Setting the volume per atom of Ti8Mo4CN3 (P-3m1) by means of pressure

Runs with PBEsol in the unnamed plane-wave code are used to find the pressure at which Ti8Mo4CN3 (P-3m1) reaches a volume per atom of 12.716 Å³. A deviation of up to 0.050 Å³ is accepted. Calculations are available only at 0, 4, 8, 12 and 16 GPa.

A first calculation at 0 GPa yields 12.852 Å³.
A result that is too high calls for a change of setting. The change is chosen because pressure lowers the volume per atom. 4 GPa is taken next. It yields 12.614 Å³.
No setting meets the tolerance. The target of 12.716 Å³ falls between the results for 0 GPa and 4 GPa. These two settings are neighbours. 4 GPa comes closest, at 12.614 Å³. Linear interpolation puts the target at about 2.3 GPa.